At which biaxial strain in the (110) plane does the density of Na2S (antifluorite) come to 1.74 g/cm³, within 0.01 g/cm³? Calculations with MACE-MPA-0, run in MACE 0.3.16, are used to settle this. Calculations are limited to a fixed set of settings, namely -3, -1.5, 0, +1.5 and +3 %.

Starting at 0 %, the workflow obtains 1.82 g/cm³.
The latest result is too high. The next setting is taken from the side indicated by the fact that stretching a crystal usually lowers its density, so the search proceeds to +1.5 %, where the value is 1.78 g/cm³.
A linear estimate based on the last two runs gives about +3.0 %, and the run at the nearest available setting, +3 %, results in 1.75 g/cm³.
With this, the target of 1.74 g/cm³ is met within the tolerance, and no further runs are needed.